## Which biaxial strain in the (0001) plane gives AlGaIn2Sb4 (P3m1) the right volume per atom

So, for AlGaIn2Sb4 (P3m1): which biaxial strain in the (0001) plane brings its volume per atom to 32.6 Å³, to within 0.1 Å³? We'll work it out with PET-MAD-S 1.6, using UPET. We can only run it at -2.4, -1.2, 0, +1.2 and +2.4 %, so those are the settings to pick from.

Our first run is at +2.4 %, and it comes out at 33.2 Å³. The value so far is too high, and we know that stretching a crystal usually gives it more volume. That points us to 0 %, which gives 32.1 Å³.

A straight line through the last two runs hits the target at about +1.1 %. The nearest setting we can use is +1.2 %, which gives 32.6 Å³. That's within the tolerance of the target, so we can stop here.